Which strain along [001] under uniaxial stress gives TiRu3O8 (C2/m) a mean nearest-neighbour distance of 1.870 Å, within 0.001 Å? Runs with GFN1-xTB in tblite 0.8.0 settle the question. Calculations are available only at the following settings: -3, -2, -1 and 0 %.

The search begins at 0 %, with a result of 1.875 Å.

It is known that stretching a crystal usually moves its atoms apart. As the value is too high, the search moves to -1 % and obtains 1.870 Å.

The target of 1.870 Å is thus met within the tolerance, and the search stops here.